Out of 12 crystals of four elements, one with a maximum lasting d-shell moment of 2.01 μB is wanted, within 0.08 μB. The maximum lasting d-shell moment of each candidate is calculated separately, with PBEsol+DMFT in w2dynamics. Before these calculations, the structures were relaxed with r2SCAN. The DMFT results are for the paramagnetic state at 600 K. Previous calculations provide the maximum instantaneous d-shell moment for all candidates, summarised here.

```
candidate,structure,max. instantaneous moment of a d shell (μB)
Nb6AlSnC2,Fm-3m,1.73
TiAlWMo,P4mm,1.75
Ba2FeBiO6,Fm-3m,3.53
CrIn2TeO8,Cmmm,2.36
Ta4Cr3RuN4,I4mm,1.94
TiTaAlW,P4mm,1.61
Al3WMo2O12,C2/m,1.58
HfTi2NbN4,P4/mmm,1.60
HfTi2AlN,Cmcm,1.59
ZrHf2VN4,P3m1,1.80
TiTaAlC,P6_3mc,1.55
SrCa5V4O14,Amm2,1.60
```

Since earlier results for crystals of four elements mostly pair a larger maximum instantaneous d-shell moment with a larger maximum lasting d-shell moment, the maximum instantaneous d-shell moment of each candidate serves as a guide to its maximum lasting d-shell moment.

The first candidate is Ta4Cr3RuN4, and its maximum lasting d-shell moment comes out at 0.30 μB.

The result is below the target. We therefore move to a crystal with a larger maximum instantaneous d-shell moment, namely CrIn2TeO8 (2.36 μB), which gives 2.03 μB.

That value is close enough to 2.01 μB, so this crystal is the one sought, found after two runs.